# How a crystal with a target Debye temperature is picked out from crystals of space group Im-3m

Among 13 crystals of space group Im-3m, the one with a Debye temperature of 295.7 K is to be found, to within 8.0 K. The candidates are calculated one at a time in LAMMPS with EAM. For each candidate, the mean nearest-neighbour distance has been calculated before. The values are as follows.

| candidate | mean nearest-neighbour distance (Å) |
|---|---|
| Ta3Mo5 | 2.77 |
| Fe4Co3Ni | 2.46 |
| CoW7 | 2.72 |
| Al12Cu3Pt | 2.78 |
| Fe7W | 2.50 |
| Al12Ag3Au | 2.86 |
| Al12AgAu3 | 2.86 |
| Fe7Pt | 2.46 |
| Al12CuPt3 | 2.77 |
| TaW7 | 2.75 |
| FeMo7 | 2.70 |
| AgMo7 | 2.75 |
| Ta7Ag | 2.87 |

For crystals of space group Im-3m, the mean nearest-neighbour distance and the Debye temperature have mostly moved in opposite directions in earlier results: a larger mean nearest-neighbour distance went with a lower Debye temperature. The next candidate is chosen on this basis.

1. A value of 255.0 K is obtained for Ta7Ag, the first candidate.
2. The value is too low. The next candidate is therefore Al12Cu3Pt, whose mean nearest-neighbour distance of 2.78 Å is smaller, and 396.6 K is found for it.
3. The result lies above the target. For this reason Al12Ag3Au is taken next, as its mean nearest-neighbour distance is larger (2.86 Å). A value of 293.6 K is obtained.

The target, 295.7 K, is met within the tolerance, so the search ends with this crystal after three runs.